## Selecting from crystals that contain silicon by effective electron mass

The search covers 11 crystals that contain silicon and seeks an effective electron mass of 1.19 mₑ, within 0.04 mₑ, using rev-vdW-DF2 in VASP 6.6.1 for one candidate after another.

The table below lists the band gap for each candidate, taken from earlier calculations.

| candidate | structure | band gap (eV) |
|---|---|---|
| SiAs2TeO8 | Pm | 1.588 |
| MoSiAs2O8 | Pm | 1.647 |
| SrGaSiH | P3m1 | 0.429 |
| Si3GeO8 | I-42m | 3.658 |
| SiS2 | P4_2/nmc | 1.543 |
| SiH5CBrN2Cl2 | Pmm2 | 1.267 |
| Si3C5 | Cm | 0.323 |
| MgSi2GeO6 | R3 | 2.965 |
| SiS2 | CdI2 type | 1.318 |
| HfPtSi | half-Heusler | 1.283 |
| SiSe2 | Ibam | 1.422 |

For crystals that contain silicon, earlier results link a larger band gap to a larger effective electron mass in most cases. The choice of the next candidate follows this trend. The first result, for SiS2 (CdI2 type), is 0.37 mₑ. Too low. A candidate with a larger band gap follows, namely MgSi2GeO6 at 2.965 eV, and yields 1.18 mₑ. The search ends here, after two runs, with this crystal as the answer.